### Which of the crystals of space group P-4 that contain selenium has the wanted band gap

Out of 8 crystals of space group P-4 that contain selenium, we want the one with a band gap of 1.3 eV, within 0.1 eV. Calculations use PBEsol in GPAW and treat one candidate at a time. Previous calculations have already given the volume per atom of all candidates, summarised below.

```
candidate    volume per atom (Å³)
Si3SnSe8                     26.8
Na6AsPSe8                    24.0
ZnHgSiSe2S2                  22.8
Hf3SnSe8                     30.8
GaAgSeS                      22.8
InCuSeS                      22.4
Ge3SnSe8                     27.7
Ti3SnSe8                     27.4
```

Among crystals of space group P-4 that contain selenium, a larger volume per atom has so far mostly gone with a larger band gap. This guides the choice of the next candidate.

Starting with Na6AsPSe8, we find a band gap of 0.6 eV. With the value too low, the next choice is Ge3SnSe8, which has a larger volume per atom of 27.7 Å³ and gives 1.3 eV. The search ends here, since this is the crystal we wanted.